This search looks for the share of Al replaced by In at which the lattice parameter c of Sc2Al (P6_3/mmc) comes to 6.1737 Å, to within 0.0020 Å. PET-OMat-S calculations, run in UPET. The available settings are 0, 8.33, 16.67 and 25 %, and no others can be run.

The starting run, at 16.67 %, yields 6.1850 Å. Result too high, direction unknown. At 8.33 %: 6.1723 Å. This result is close enough to 6.1737 Å, and the search ends.